Among 10 crystals that contain molybdenum, one with a volume per atom within 0.20 Å³ of 14.68 Å³ is sought. Calculations are performed with r2SCAN in the unnamed code for a single candidate at a time. The mean atomic mass of each candidate is already known and is listed below.

| candidate | mean atomic mass (u) |
|---|---|
| TaCo2Mo (Cmmm) | 98.69 |
| Pt9Mo (P-6m2) | 185.17 |
| NbMoN2 (R-3m) | 54.22 |
| Ti3Cu2Mo (P4/mmm) | 61.11 |
| MoSe3O12 (P4) | 32.80 |
| TiTaMo (I4mm) | 108.26 |
| TaV2MoC4 (C2/m) | 53.35 |
| TaWMo4 (Cmme) | 124.77 |
| Rh9Mo (P-6m2) | 102.21 |
| VMoGe3As (Cm) | 73.28 |

Among crystals that contain molybdenum, a higher mean atomic mass has in earlier results mostly gone with a larger volume per atom, and the selection is guided accordingly. The search begins with MoSe3O12, which gives 13.21 Å³. As the result falls short of the target, the next candidate should have a higher mean atomic mass. Ti3Cu2Mo, at 61.11 u, is chosen and yields 14.81 Å³. This crystal therefore meets the target of 14.68 Å³, and the search concludes after two runs.